**Matching a required electron affinity within a set of films that contain tellurium**

Calculations with PBEsol in VASP are used to find, among 12 films that contain tellurium, one whose electron affinity equals 4.363 eV within 0.050 eV. One candidate is calculated at a time.

Earlier calculations give the following values of band gap for the candidates.

| candidate | crystal structure | film | band gap (eV) |
|---|---|---|---|
| Sc2Ge2Te3Se2(010) | Cm | 5.7 Å | 1.087 |
| CrPtTe4(10-10) | P-3m1 | 3.4 Å | 0.501 |
| Mg3HgTe3S(11-20) | P3m1 | 4.5 Å | 2.408 |
| ZnBe3Cd2Te3Se3(10-10) | P31m | 6.1 Å | 2.037 |
| HgCdTe2(100) | Pmn2_1 | 9.2 Å | 1.197 |
| Be2Cd3TeS4(100) | I-4m2 | 3.9 Å | 1.303 |
| Zn3Hg2Te5(100) | I-4m2 | 8.8 Å | 0.928 |
| ZnSnTeSe(11-20) | R3m | 4.1 Å | 1.475 |
| MgHg2Te2S(11-20) | P3m1 | 6.7 Å | 1.087 |
| CaMgTe2(11-20) | P3m1 | 9.5 Å | 2.519 |
| Cd2Pb3Te4Se(11-20) | R-3m | 6.6 Å | 0.248 |
| Cd3TeSeS(11-20) | P3m1 | 8.7 Å | 1.390 |

Earlier results for films that contain tellurium show that those with a larger band gap mostly have a smaller electron affinity. This guides the choice of the next candidate.

Mg3HgTe3S(11-20) is taken first. Its electron affinity comes out as 3.281 eV.

This result is too low. A crystal with a smaller band gap is therefore next. This is Zn3Hg2Te5(100), with a band gap of 0.928 eV. It gives 4.016 eV.

Too low, so the search moves to a smaller band gap. CrPtTe4(10-10), with 0.501 eV, gives 4.375 eV.

This value lies within the tolerance, which identifies the crystal sought. The search stops after three runs.